# Finding the biaxial strain in its plane that gives CrBrO (single layer) the wanted ionisation energy

To find the biaxial strain in its plane that gives CrBrO (single layer) an ionisation energy of 6.10 eV (within 0.03 eV), I ran VASP 6.6.1 with r2SCAN at several settings. Before these runs, the structures were relaxed with a different method, PBEsol. We can only run it at -3, -1.5, 0, +1.5 and +3 %.

At -3 %, the result was 5.55 eV. Since the first setting sits at the edge of the range and fell short, only one direction is open. I ran 0 % next. The result is 5.89 eV. A straight line through the two latest results hits the target near +1.9 %. The nearest setting is +1.5 %, and there the result was 6.04 eV. That went the right way, but not far enough. Next was +3 %, further on. It gave 6.18 eV. Between +1.5 % and +3 % there is no other setting. The target of 6.10 eV is between their results, yet neither is within the tolerance. So I stop here. The closest is +1.5 %, at 6.04 eV. Interpolating gives about +2.1 %.

This table sums up the runs above, in order.

```
strain (%)  ionisation energy (eV)
-3                            5.55
0                             5.89
1.5                           6.04
3                             6.18
```